**Band gap of Si2GeSn3N8 (Pm) as a function of share of Sn replaced by Zr**

Which share of Sn replaced by Zr brings the band gap of Si2GeSn3N8 (Pm) to 1.70 eV, within 0.05 eV? LDA calculations in GPAW are made at several settings to find out. The crystal structures were relaxed beforehand with PBE. Runs are available only at 0, 33.3, 66.7 and 100 %.

At 100 %, the first result is 1.88 eV. The starting setting lay at the limit of the range, and its value exceeded the target. All remaining candidates lay on one side of it. 66.7 % was tried next and gave 1.73 eV. The value is close enough to the target, so no further run is needed. The search took two runs.